## Tuning the in-plane stress of Zr2WMoN4 (Cm) by biaxial strain in the (001) plane

For Zr2WMoN4 (Cm), the biaxial strain in the (001) plane is sought that gives an in-plane stress of 6.7 GPa to within 0.7 GPa. Each setting is evaluated with PBEsol in VASP 6.6.1. Runs can be carried out at -1, -0.5, +0.5 and +1 %, and at no other settings.

A first calculation is made at +0.5 % and gives 3.2 GPa.

It is known that more stretching needs more tensile stress. With the current value too low, the search therefore continues at +1 %, where the result is 6.3 GPa. Since the target of 6.7 GPa is met within the tolerance, the search stops here.